## Selecting one of the crystals that contain vanadium by its maximum zone-centre phonon frequency without LO shift

The aim is to find, among 12 crystals that contain vanadium, one with a maximum zone-centre phonon frequency without LO shift of 597.0 cm⁻¹ ± 10.0 cm⁻¹. Candidates are calculated one by one with PET-OMat-S in UPET 0.3.1.

The volume per atom of each candidate is known from earlier calculations:

| candidate | volume per atom (Å³) |
|---|---|
| VPtSiGe (Pm) | 15.3 |
| Hf3V2CN4 (R3m) | 10.8 |
| VMnN (I4_1md) | 10.6 |
| TaV7N8 (Fmm2) | 8.9 |
| Ti4VC5 (R-3m) | 9.9 |
| Ta5VC6 (C2/m) | 10.9 |
| TiVMnRu (P4mm) | 13.3 |
| ZrV2C3 (I4/mmm) | 10.5 |
| VInC2 (R3m) | 14.1 |
| VPd3Pt2Si3 (Pm) | 14.7 |
| V4Ru4N (Imm2) | 13.0 |
| Hf2VN3 (I4/mmm) | 11.0 |

Earlier data on crystals that contain vanadium show a trend. A larger volume per atom mostly comes with a lower maximum zone-centre phonon frequency without LO shift.

We start with Ta5VC6, which gives 695.5 cm⁻¹. This is too high. A crystal with a larger volume per atom is next: V4Ru4N, with 13.0 Å³. It gives 600.3 cm⁻¹. This is the crystal sought. The search ends after two runs.